**Which pressure gives Si3Ge (R3m) the wanted mean nearest-neighbour distance**

For Si3Ge (R3m), we look for the pressure at which the mean nearest-neighbour distance equals 2.428 Å to within 0.001 Å. Each run uses GFN1-xTB in tblite. Runs are possible only at 0, 0.5, 1 and 1.5 GPa, so the answer is limited to these settings.

The first run, at 0 GPa, gives 2.433 Å.

Setting 0.5 GPa is tried next and gives 2.428 Å. The choice follows from the last result being too high, since pressure usually brings the atoms closer together. With this, the target is met and the search is complete.